# Screening crystals that contain tantalum for a target mean nearest-neighbour distance

Using PBE in Quantum ESPRESSO, the mean nearest-neighbour distance is calculated for candidates from 12 crystals that contain tantalum in turn until one lies within 0.030 Å of 2.567 Å.

Known values of mean atomic mass for all candidates are listed here.

```
candidate          mean atomic mass (u)
TaVN2 (Imm2)                         65
TiTaC2 (R3m)                         63
Na2TaNbO6 (R-3)                      42
Ta7W (Im-3m)                        181
Ta2Al3Ru3 (Pmmm)                     93
Ta2Ge (CdI2 type)                   145
TaNbAl2O8 (Immm)                     38
TaInS2 (P-6m2)                       90
ScTaO4 (P2/c)                        48
K2TaNbO6 (P4/mmm)                    45
TaCr2W2 (I4/mmm)                    131
TiTaC2 (P2/m)                        63
```

Earlier results for crystals that contain tantalum show that those with a higher mean atomic mass mostly have a larger mean nearest-neighbour distance. This guides the choice of the next candidate.

For the first candidate, TiTaC2 (P2/m), the mean nearest-neighbour distance comes out as 2.180 Å.

The value falls short of the target, so the search moves to a higher mean atomic mass. TaCr2W2, at 131 u, gives 2.651 Å.

Above target. Next is Ta2Al3Ru3, chosen for its lower mean atomic mass (93 u), with the result 2.664 Å.

The result for Ta2Al3Ru3 moved away from the target, against the rule of thumb, so mean atomic mass alone does not decide the outcome. The search continues. To bring the value down, TaInS2 is calculated next, with a lower mean atomic mass of 90 u. It yields 2.583 Å.

After four runs, TaInS2 gives 2.583 Å and meets the target.